At what strain along [11-20] under uniaxial stress does the density of BN (wurtzite) come to 3.447 g/cm³, within 0.004 g/cm³? To find out, calculations were run with PBEsol in VASP. Calculations are available only at the settings 0, +1, +2 and +3 %.

A first calculation at 0 % gives a value of 3.501 g/cm³. At this stage the value was too high. It is known that stretching a crystal usually lowers its density. The search therefore turned to +2 %, and the result was 3.446 g/cm³.

This is close enough to the target of 3.447 g/cm³, and the search stops. If the results are interpolated, the setting that gives exactly 3.447 g/cm³ is about +1.96 %.